Finding the share of Zn replaced by Cd at which Zn4SeS3 (Cm) reaches a target formation energy

Which share of Zn replaced by Cd gives Zn4SeS3 (Cm) a formation energy of -0.626 eV/atom? We accept results within 0.006 eV/atom. The calculations use UPET with PET-OMAD-S. The available settings are 0, 25, 50, 75 and 100 %. Runs at any other setting are not possible.

We start at 25 %. The result is -0.721 eV/atom. This lies below the target. A second run at 75 % shows the direction. It gives -0.641 eV/atom. Still not there. We continue in the same direction to 100 %, which gives -0.613 eV/atom. The search ends without a match. The settings 75 % and 100 % are next to each other, and -0.626 eV/atom lies between their results. Both miss the tolerance. 100 % comes closest, at -0.613 eV/atom. Linear interpolation between the two gives about 88 %.

The following table collects the runs described above. The first run made is at the top.

| share replaced (%) | formation energy (eV/atom) |
|---|---|
| 25 | -0.721 |
| 75 | -0.641 |
| 100 | -0.613 |